Screening crystals of space group P-1 that contain sulfur by lattice parameter c

We look for a crystal with a lattice parameter c of 14.1730 Å, give or take 0.1000 Å, among 8 crystals of space group P-1 that contain sulfur. Each candidate is calculated in turn with r2SCAN+D3(BJ)-ATM in the unnamed plane-wave code. For every candidate we already know the mean atomic mass, as listed below.

```
candidate     mean atomic mass (u)
TeH2C6S2I2                      40
H2SeC6S2I2                      36
H16C11S2                         7
H5C9SClO                        12
H2C7S6                          19
As2H2C9S2Cl2                    23
C4S3N5                          18
H2C6S2I2O                       31
```

In crystals of space group P-1 that contain sulfur, as earlier results show, the lattice parameter c mostly decreases as the mean atomic mass becomes higher. This served as our guide in the search. The first candidate is As2H2C9S2Cl2, and its lattice parameter c comes out as 9.9053 Å. Too low, so we move to a lower mean atomic mass. The candidate H16C11S2 has 7 u and gives 14.1648 Å. This is within the tolerance of the target value, so this crystal is the one we wanted and no further candidates need to be checked.